At which share of Si replaced by Hf does the band gap of TiSi3O8 (Immm) reach 2.298 eV, within 0.040 eV? We answer this with PBEsol calculations in Quantum ESPRESSO. Calculations can be done at 0, 33.3, 66.7 and 100 % only, which sets the resolution of the answer.

A first run at 33.3 % yields 1.845 eV.
This is too low, and one run does not show which way to go. A second run at 66.7 % gives 2.289 eV.
With this, the target is met and the search is complete.